This section describes a search among 9 indium-doped crystals that contain carbon for a substitution energy of 1.210 eV, within a tolerance of 0.100 eV. Each candidate was calculated in turn with r2SCAN as implemented in VASP. Earlier calculations give the distance to the site's neighbours of every candidate. These values are collected in the table below.

```
candidate  crystal structure                      defect  mean distance to neighbours (Å)
SnGeSiC               P6_3mc  In-doped, cell of 32 atoms                            2.528
Si5C3                  P-43m  In-doped, cell of 32 atoms                            2.373
GeC                      R3m  In-doped, cell of 30 atoms                            2.171
TaSiC2                  P3m1  In-doped, cell of 36 atoms                            2.220
Cr2AlC              P6_3/mmc  In-doped, cell of 32 atoms                            2.781
V2AlC               P6_3/mmc  In-doped, cell of 32 atoms                            2.841
SiGe2C3                   Cm  In-doped, cell of 36 atoms                            2.212
ZrSiC2                   R3m  In-doped, cell of 28 atoms                            2.313
CuBC4N4                P-43m  In-doped, cell of 40 atoms                            2.069
```

Among indium-doped crystals that contain carbon, a larger distance to the site's neighbours mostly goes with a lower substitution energy, according to earlier results. This guides which candidate to try next.

1. We started with In-doped GeC, which gives 2.364 eV.
2. The value lies above the target. A crystal with a larger distance to the site's neighbours is therefore next: In-doped Si5C3, whose distance to the site's neighbours is 2.373 Å. It gives 4.517 eV.
3. The rule of thumb fails for In-doped Si5C3, whose result lies further from the target. The distance to the site's neighbours alone does not determine the outcome, so we proceed with further candidates. Since the result is too high, we moved to a larger distance to the site's neighbours and calculated In-doped V2AlC (2.841 Å), obtaining 0.891 eV.
4. A straight line through the last two results puts the target at a distance to the site's neighbours of about 2.800 Å. Of the candidates left, In-doped Cr2AlC comes nearest (2.781 Å), and it gives 1.146 eV.

This crystal therefore meets the requirement, and no further candidates need to be calculated.